Finding the share of S replaced by Te that gives InS (single layer) the wanted band gap

For InS (single layer), we want the share of S replaced by Te at which its band gap equals 1.626 eV within 0.040 eV. Runs with LDA in GPAW 26.7.0 settle this. The calculations start from structures that had already been relaxed with PBEsol. Calculations were possible only at 0, 25, 50, 75 and 100 %.

The search begins at 50 %, with a result of 1.530 eV. That is too low, and one run does not tell us which way to go, so a second run follows at 100 %. It gives 1.227 eV. A straight line through the last two runs reaches the target at about 34 %. The nearest available setting is 25 %, which gives 1.739 eV. The search ends without a match. The target of 1.626 eV falls between the results for the neighbouring settings 25 % and 50 %, but both miss it by more than the tolerance. Of the two, 50 % comes closest with 1.530 eV, and a straight line between them meets the target at about 39 %.